At which thickness of a film with (111) faces does the mean nearest-neighbour distance of Al2Pd (antifluorite) reach 2.512 Å, within 0.001 Å? This was determined with PBE calculations in VASP. Runs are restricted to 6.9, 10.3, 13.7 and 17.2 Å.

The search begins at 13.7 Å, where the result is 2.541 Å. Because the value is too high and one point alone gives no direction, the next run is placed at 10.3 Å. It yields 2.530 Å.

A further step in the same direction, to 6.9 Å, gives 2.512 Å. That is close enough to 2.512 Å, and the search concludes after three runs.